Goal: among 11 crystals that contain oxygen, a crystal with a minimum direct gap of 1.737 eV (within 0.300 eV). Each candidate was run singly with HSEsol in the unnamed plane-wave code. Geometry: relaxed with LDA prior to the calculations recorded here. Candidates, with their mean atomic mass already known:

| candidate | structure | mean atomic mass (u) |
|---|---|---|
| RbVCrO6 | Imma | 31.60 |
| SiGe2SnO8 | Cmm2 | 35.00 |
| HfSiGe2O8 | Cmm2 | 39.99 |
| CO2 | P6_422 | 14.67 |
| CO2 | P4_12_12 | 14.67 |
| ZrSiGe2O8 | Cmm2 | 32.71 |
| Ga2O3 | R-3c | 37.49 |
| Al2O3 | R-3c | 20.39 |
| Sc2SeO2 | I-4m2 | 40.18 |
| BaTiO3 | Amm2 | 46.64 |
| MgSiO3 | R-3 | 20.08 |

Among crystals that contain oxygen, a higher mean atomic mass had mostly gone with a smaller minimum direct gap in earlier results. The search was steered by this.

The search began with CO2 (P6_422). Result: 8.717 eV. Above target, so the search went to Sc2SeO2, whose mean atomic mass of 40.18 u is higher. Result: 1.812 eV. That matched the target of 1.737 eV within the tolerance, and the search among crystals stopped here.